## Search among crystals of space group I4/mmm for a given basal-plane product of resistivity and mean free path

Of 9 crystals of space group I4/mmm, the one whose basal-plane product of resistivity and mean free path equals 9.17 ×10⁻¹⁶ Ω m² to within 0.30 ×10⁻¹⁶ Ω m² is to be identified. Calculations are done singly, with PBE using VASP.

The table below lists the Fermi velocity of the candidates, taken from previous calculations.

\begin{tabular}{lr}
\hline
candidate & mean Fermi velocity (×10⁵ m/s) \\
\hline
NbNi3 & 3.886 \\
VPt3 & 3.016 \\
W2Mo & 6.975 \\
CoNi2Pd & 2.525 \\
TiAl3 & 4.544 \\
HfH2 & 4.784 \\
Co2Cu & 3.419 \\
Hf2Zn & 3.897 \\
FeCo2 & 3.749 \\
\hline
\end{tabular}

In earlier work on crystals of space group I4/mmm, crystals with a higher Fermi velocity have mostly shown a larger basal-plane product of resistivity and mean free path. The next candidate is chosen with this in mind.

For HfH2, the first candidate, the calculation gave 19.43 ×10⁻¹⁶ Ω m². The result exceeds the target. The next candidate is therefore CoNi2Pd, whose Fermi velocity is lower at 2.525 ×10⁵ m/s. Its result was 5.80 ×10⁻¹⁶ Ω m². A linear estimate from the last two results placed the target at a Fermi velocity of about 3.084 ×10⁵ m/s. The nearest candidate left was VPt3 (3.016 ×10⁵ m/s), which gave 9.37 ×10⁻¹⁶ Ω m². The result matches the target of 9.17 ×10⁻¹⁶ Ω m², so this is the crystal that was looked for. The search took three runs.